### The volume per atom of Ni3Pt5Si6Ge2 (Pm) as a function of strain along [100] under uniaxial stress

We search for the strain along [100] under uniaxial stress that brings the volume per atom of Ni3Pt5Si6Ge2 (Pm) to 14.70 Å³, with a tolerance of 0.01 Å³. Each run uses PBE in the unnamed plane-wave code. The calculations can be set up for the following settings and no others: 0, +0.75, +1.5 and +2.25 %.

The first run, at 0 %, gives 14.65 Å³. It is known that stretching a crystal usually gives it more volume. The value so far is too low, so the next run uses +0.75 %, with a result of 14.70 Å³. The result lies within the tolerance, and the target of 14.70 Å³ is met after two runs.